The question here is at which share of Sn replaced by Ge the lattice parameter a of Sn (diamond) reaches 6.63 Å, within 0.04 Å. I answered it with PBE calculations in VASP. I could run the calculations only at the following settings: 0, 12.5, 62.5, 87.5 and 100 %.

The first run, at 12.5 %, gave 6.55 Å. Too low a value and no indication of direction led to a second run, at 0 %, which yielded 6.65 Å. With this value inside the tolerance, I ended the search, having made two runs.